The task is to find the biaxial strain in the (001) plane at which Cd4Te2SeS (Pm) has a density of 5.75 g/cm³, within 0.02 g/cm³. I use Stillinger-Weber calculations in LAMMPS 22 Jul 2025 for it. Keep in mind that the setup allows -2.4, -1.2, 0, +1.2 and +2.4 % and nothing else.

I start at +1.2 % and get 5.58 g/cm³.

At this point the result is too low, and stretching a crystal usually lowers its density. That points to 0 %, and the run there gives 5.66 g/cm³.

Going by a straight line through the last two points, the target lies at about −1.3 %. So I take −1.2 %, the nearest setting, which gives 5.74 g/cm³.

This meets the target 5.75 g/cm³ within the tolerance, so no further runs are needed.